# Which biaxial strain in the (010) plane gives the target density in Zr2HfNiSi4 (Pm)

Runs in VASP 6.6.1 with r2SCAN are used to find the biaxial strain in the (010) plane at which the density of Zr2HfNiSi4 (Pm) comes to 6.757 g/cm³, to within 0.009 g/cm³. Calculations are limited to -2.25, -1.5, -0.75 and 0 %.

The search begins at -0.75 %, which gives 6.699 g/cm³. -1.5 % is tried next because the value so far is too low and stretching a crystal usually lowers its density. The result is 6.759 g/cm³. That meets the target of 6.757 g/cm³ within the tolerance, so no further runs are needed. By interpolation, the setting for exactly 6.757 g/cm³ is about -1.475 %.